The question for AgCNO (Cmcm) is which pressure gives a minimum direct gap of 2.197 eV within 0.020 eV. Runs with r2SCAN+D3(BJ) in VASP 6.6.1 settle it. Runs are possible only at 0, 2, 4, 6 and 8 GPa, so the answer is limited to these settings.

The first run, at 0 GPa, gives 2.514 eV. Run one was made at the edge of the available settings. Its value was too high, which leaves settings on one side only. Setting 2 GPa comes next and gives 2.349 eV. From the last two runs, a linear estimate gives 3.8 GPa. At 4 GPa, the closest available setting, the result is 2.312 eV. Drawing a straight line through the last two points gives about 10.2 GPa. The nearest setting we can use, 8 GPa, yields 2.070 eV. The straight line through the last two results meets the target at roughly 5.9 GPa. Running at the nearest setting, 6 GPa, gives 2.202 eV. The result is close enough to 2.197 eV, and no further runs are needed.

Every run described above appears in the following table, in order of execution.

| pressure (GPa) | minimum direct gap (eV) |
|---|---|
| 0 | 2.514 |
| 2 | 2.349 |
| 4 | 2.312 |
| 8 | 2.070 |
| 6 | 2.202 |